# The strain along [100] under uniaxial stress at which TiTa2NbC4 (C2/m) attains a prescribed density

The question is at which strain along [100] under uniaxial stress the density of TiTa2NbC4 (C2/m) reaches 10.655 g/cm³, within 0.008 g/cm³. It is answered by calculations with PBEsol in SIESTA. At settings other than -1, 0, +1 and +2 %, no runs could be done.

At 0 %, the first calculation yields 10.594 g/cm³. It is known that stretching a crystal usually lowers its density. With the current value too low, the search therefore moves to -1 %, where the result is 10.650 g/cm³. The deviation from the target is now within the tolerance, and the search is concluded.